The search covers 12 films that contain silicon, with the goal of a work function of 4.74 eV to within 0.04 eV. Candidates are calculated one by one with PBE as implemented in the unnamed code. For each candidate, the mean nearest-neighbour distance has already been calculated. These values are given in the table that follows.

```
candidate             crystal structure                    film  mean nearest-neighbour distance (Å)
CoSi2(111)                     fluorite                  15.5 Å                               2.3072
TiVSi4(010)                        Amm2                   8.7 Å                               2.4625
Ta2Ni5Pd5Si5Ge3(100)                  –  8 Å, Ta at the surface                               2.3840
NiPtSiGe(010)                    Pmc2_1                  17.9 Å                               2.3761
RuSi(001)                         P2_13                  16.6 Å                               2.3989
Co2NiSi6(10-10)                   P-3m1                  13.2 Å                               2.2926
ZrWSi2Ge2(010)                     Amm2                   7.1 Å                               2.6091
ZnSiSb2(11-20)                      R3m                   6.4 Å                               2.5774
NiPdSi(10-10)                     P-62m                  15.9 Å                               2.3597
LaNi2SiSn(100)                     I4mm                   8.5 Å                               2.4359
GdScSi2(010)                       Amm2                   6.3 Å                               2.6315
CrCoSi2(001)                       P2_1                  13.7 Å                               2.3212
```

The choice is guided by earlier results for films that contain silicon, in which a larger mean nearest-neighbour distance was mostly accompanied by a smaller work function.

The calculation for ZrWSi2Ge2(010), the first candidate, gives 3.99 eV. The value falls short of the target. The next choice is LaNi2SiSn(100), which has a smaller mean nearest-neighbour distance of 2.4359 Å, and the calculation gives 3.85 eV. With LaNi2SiSn(100), the result moves away from the target rather than toward it. The mean nearest-neighbour distance is evidently not all that counts, and further candidates are needed. Because the last result is too low, the search moves to a crystal with a smaller mean nearest-neighbour distance, namely CoSi2(111) (2.3072 Å). The result is 5.08 eV. A straight line through the last two results places the target at a mean nearest-neighbour distance of about 2.3428 Å. Of the remaining candidates, NiPdSi(10-10) comes nearest, with 2.3597 Å, and it gives 4.71 eV. This crystal meets the target of 4.74 eV within the tolerance, and the search ends after four runs.